### Finding the biaxial strain in the (001) plane at which Y6ScGaN8 (P2/m) reaches a chosen in-plane stress

For Y6ScGaN8 (P2/m), the task is to find the biaxial strain in the (001) plane at which the in-plane stress comes to −5.7 GPa, give or take 1.0 GPa. The runs were done with MACE-MPA-0 in MACE. Since the calculations can only be done at -3, -1.5, +1.5 and +3 %, the question really comes down to which of these settings gets closest.

The first run, at +1.5 %, gives 4.9 GPa. The current result is too high, and more stretching needs more tensile stress. Putting those two together, the next setting to try was −1.5 %. It gave −5.7 GPa. That is within the tolerance, so the search stops here.